Using UPET 0.3.1 with PET-OMat-S, we search for the biaxial strain in the (010) plane that brings the strain normal to the plane of BaSrZr2O6 (Amm2) to 1.07 % within 0.20 %. The accessible settings are restricted to -3, -1.5, +1.5 and +3 %.

The run at +1.5 % returns -0.99 %. With the value too low, the next step follows from physics: a crystal that is stretched in a plane usually gets thinner across it. Hence -3 %, giving 2.10 %.

The last two results, joined by a straight line, meet the target near -1.5 %. At -1.5 %, the closest available setting, the value is 1.02 %. With 1.02 %, the run at -1.5 % meets the target. The search took three runs.